# Finding a crystal with a wanted effective hole mass among crystals of space group Amm2

Among 8 crystals of space group Amm2, one with an effective hole mass of 0.609 mₑ, within 0.040 mₑ, is sought. Candidates are calculated one at a time with LAK in VASP. Earlier calculations supply the minimum direct gap for all candidates, which are listed here.

```
candidate  minimum direct gap (eV)
KYHf2O6                      5.179
KYTi2O6                      3.122
KYZr2O6                      4.787
KScTi2O6                     3.415
Mg3CdSeS3                    2.784
HfTiPb2O6                    3.278
ScNbPb2O6                    3.244
KYSn2O6                      3.293
```

For crystals of space group Amm2, earlier results show that the effective hole mass is mostly larger when the minimum direct gap is larger, so the next candidate is chosen with that in mind.

The first calculation, for KYZr2O6, gives 1.707 mₑ. That is too high, so a crystal with a smaller minimum direct gap comes next: Mg3CdSeS3, with 2.784 eV. It gives 0.602 mₑ. This crystal is the one that was looked for, so the search ends here.